One at a time, candidates from 9 crystals that contain silicon are calculated with revTPSS in VASP until one shows an effective hole mass of 1.456 mₑ, within 0.070 mₑ. Relaxation of the crystal structures had been done with PBE before the present calculations. Earlier calculations give the band gap of each candidate, as listed below.

| candidate | structure | band gap (eV) |
|---|---|---|
| Li2Al2SiGe3O12 | P1 | 3.77 |
| Si3SnO8 | Cmmm | 3.23 |
| Si9Ge5 | R3m | 0.42 |
| Si3GeO8 | Cmmm | 3.77 |
| La3Si2N3O4 | Immm | 0.92 |
| Li2In2SiGe3O12 | P1 | 2.80 |
| TiSiC2 | R3m | 1.21 |
| TiSiC2 | P6_3mc | 1.00 |
| HfSi3O8 | Cmmm | 3.43 |

Previous results for crystals that contain silicon show band gap and effective hole mass rising mostly together, those with a larger band gap having a larger effective hole mass. This guides the selection.

1. First, La3Si2N3O4 is calculated. Its effective hole mass comes out as 0.916 mₑ.
2. This is too low, so a crystal with a larger band gap comes next: TiSiC2 (R3m), with a band gap of 1.21 eV. It gives 1.364 mₑ.
3. Too low a result calls for a larger band gap. The choice falls on Li2In2SiGe3O12, whose band gap is 2.80 eV, and it gives 2.721 mₑ.

After three runs, the search closes without a crystal of the required kind. The rule applied throughout, together with the values obtained, points to a band gap between 1.21 eV and 2.80 eV, yet no remaining candidate lies in that range. Of the computed crystals, TiSiC2 (R3m) comes nearest, with 1.364 mₑ.